The effective electron mass across crystals that contain silicon: finding a match

The task is to find, among 9 crystals that contain silicon, a crystal whose effective electron mass is 0.425 mₑ to within 0.010 mₑ. Each candidate is calculated in turn with PBEsol, using VASP. The table below lists the band gap of every candidate, taken from earlier calculations.

| candidate | structure | band gap (eV) |
|---|---|---|
| Si3CN4 | Pm | 0.79 |
| LaYSi2O7 | C2 | 4.75 |
| SiSn3O8 | C2/m | 1.27 |
| SiO2 | P6_3/mmc | 5.47 |
| Si2GeSnSe8 | P2 | 1.18 |
| In4Si2GeSnO14 | Cm | 2.16 |
| ZnSiO3 | Amm2 | 2.84 |
| CaSi6N8 | Imm2 | 3.10 |
| Si3SnC2 | P321 | 0.80 |

Among crystals that contain silicon, earlier results show that the effective electron mass is mostly larger when the band gap is larger, which gives us a sensible order in which to test the candidates.

Our first choice is Si3SnC2. Its effective electron mass is 0.385 mₑ. Since we are below the target, the next candidate should have a larger band gap. We choose Si2GeSnSe8, whose band gap is 1.18 eV, and get 0.427 mₑ. With this result the search is over, because this crystal is the one being sought.